Calculations with PBEsol in VASP serve to find the biaxial strain in the (001) plane that brings the strain normal to the plane of Ti3MoSi8 (C222) to −0.32 %, to within 0.03 %. Calculations are available only at -1, -0.5, +0.5 and +1 %, so the answer must be chosen from these settings.

The first run, at −1 %, gives 0.37 %. Because a crystal that is stretched in a plane usually gets thinner across it, a value that is too high calls for a move to −0.5 %. That setting gives 0.18 %. A straight line through the two latest results gives about +0.82 % for the target. The nearest available setting, +1 %, yields −0.33 %. This agrees with the target of −0.32 % within the tolerance, so the search ends after three runs.